The thickness of a film with (11-20) faces at which the ionisation energy of Ga3InP4 (P3m1) reaches 5.805 eV, within 0.020 eV, is determined from calculations with r2SCAN in the unnamed code. Prior to these calculations, all structures had been relaxed with PBE. The settings accessible to the calculations are restricted to 4, 5.9, 7.9 and 9.9 Å.

The initial run is performed at 9.9 Å and gives 5.590 eV. A value that was too low was obtained at the extreme setting used first, so that only one side of the range was left to be searched. The calculation with 5.9 Å gave 5.815 eV. The result therefore agrees with the target of 5.805 eV within the tolerance, so no further runs were made. In total, two runs were required.